### The maximum zone-centre phonon frequency without LO shift of crystals that contain zinc and the selection of a candidate

We looked for a crystal with a maximum zone-centre phonon frequency without LO shift of 493.8 cm⁻¹, within 10.0 cm⁻¹, among 11 crystals that contain zinc. Each candidate was calculated in turn with PBE in VASP 6.6.1.

For each candidate, the bulk modulus was available from previous calculations, as the table shows.

```
candidate   structure  bulk modulus (GPa)
Zn2Hg2SeS3       P3m1               55.80
ZnHgSiTe4         I-4               24.58
Y2ZnPt         P4/mmm               78.41
CaZnO2          P-6m2              100.88
ZnCdSeS           R3m               55.12
ZnO          P4_2/mnm              119.78
LaZnSbSe       P4/nmm               35.54
Ti2ZnPd          P4mm              131.52
Mg3ZnO4          Cmmm              155.42
Zn5Te2SeS2       Imm2               55.24
Zn3Si2GeN6       P31m              157.86
```

Previous results had indicated that, among crystals that contain zinc, a higher bulk modulus usually meant a higher maximum zone-centre phonon frequency without LO shift, and candidates were chosen with this in view.

The first candidate was LaZnSbSe, whose maximum zone-centre phonon frequency without LO shift came out at 174.4 cm⁻¹. The result fell short of the target, and a candidate with a higher bulk modulus was chosen, CaZnO2 at 100.88 GPa. This gave 499.7 cm⁻¹. This result met the target of 493.8 cm⁻¹ within the tolerance, so the crystal sought had been identified after two runs.